**Which of the films that contain potassium has the wanted surface energy**

We look for a crystal among 8 films that contain potassium with a surface energy of 0.29 J/m². A result within 0.04 J/m² counts. Each candidate is calculated on its own with LDA in GPAW.

We already have the mean nearest-neighbour distance for each candidate from earlier calculations. Here they are.

```
candidate,crystal structure,film,mean nearest-neighbour distance (Å)
K2Se(111),antifluorite,17.2 Å,3.2181
K2S(111),antifluorite,12.5 Å,3.1055
KAuCl4(100),I4/mcm,10.6 Å,2.4151
RbKCl2(110),P4/mmm,12.5 Å,3.0650
KScO2(11-20),R-3m,4.8 Å,2.1717
KMo3S3(0001),P6_3/m,8.8 Å,2.5040
K2NiAs2(100),Cmcm,9.6 Å,2.6455
K2Se3(110),Cmc2_1,6.0 Å,2.6908
```

I used a trend from earlier results for films that contain potassium. In these, a larger mean nearest-neighbour distance mostly comes with a lower surface energy.

1. Our first candidate is RbKCl2(110), with a calculated surface energy of 0.16 J/m².
2. This is too low. So we pick a crystal with a smaller mean nearest-neighbour distance: K2Se3(110), with 2.6908 Å. It gives 0.29 J/m².

This is within the tolerance. So this crystal is the one, found after two runs.